# Screening crystals that contain nitrogen by elastic constant C11

Target: an elastic constant C11 of 450 GPa, within 8 GPa. Candidates: 10 crystals that contain nitrogen. Each is calculated in turn with PBE in the unnamed code.

Each candidate's formation energy is already known from earlier calculations, as listed below.

| candidate | formation energy (eV/atom) |
|---|---|
| Zr3Hf2N5 (R-3m) | -1.707 |
| Al2PN (P-4m2) | -0.713 |
| Sc3AlGaN5 (R3m) | -1.318 |
| ZrHfNbN3 (P3m1) | -1.452 |
| Al2GaN3 (P3m1) | -1.056 |
| YAl2N3 (P-3m1) | -1.116 |
| YSc3InN5 (R3m) | -1.367 |
| GaAlN2 (P-4m2) | -0.893 |
| Hf3CN2 (I4/mmm) | -1.486 |
| Ti3Si3N8 (P-6) | -1.102 |

Earlier results for crystals that contain nitrogen suggest that a higher formation energy usually comes with a lower elastic constant C11. The search uses this. First: Ti3Si3N8. Result: 251 GPa. Below the target. Zr3Hf2N5 has a lower formation energy, -1.707 eV/atom, and gives 449 GPa. A match. Search finished after two runs.